The question in this section is which of 12 crystals that contain molybdenum has a density of 5.84 g/cm³, to within 0.20 g/cm³. The density was calculated one candidate at a time with PBE in the unnamed plane-wave code.

Below is a table of the candidates with their mean atomic mass, which is already known.

| candidate | mean atomic mass (u) |
|---|---|
| WMo3Ge8 (Cmmm) | 87.7 |
| BeMo (zinc blende) | 52.5 |
| Rh3Mo4 (Pm-3m) | 98.9 |
| MoH3 (P1) | 24.7 |
| WMoGe4 (P4/mmm) | 95.1 |
| Mo2Ge (antifluorite) | 88.2 |
| MoTe2 (CdI2 type) | 117.0 |
| WMo3 (Fm-3m) | 117.9 |
| EuMoN2 (P6/mmm) | 69.0 |
| MoSiP3 (P3m1) | 43.4 |
| MgMoH4 (P4/mmm) | 20.7 |
| Mo2Sn (Immm) | 103.5 |

Earlier results for crystals that contain molybdenum show that those with a higher mean atomic mass mostly have a higher density, and this was used to guide the choice of candidates. For the first candidate, MoSiP3, the density is 3.76 g/cm³. Since the result is too low, I moved to EuMoN2, whose mean atomic mass is higher at 69.0 u, and this gives 5.84 g/cm³. As this falls within the tolerance, this crystal is the one sought, and no further crystals were examined.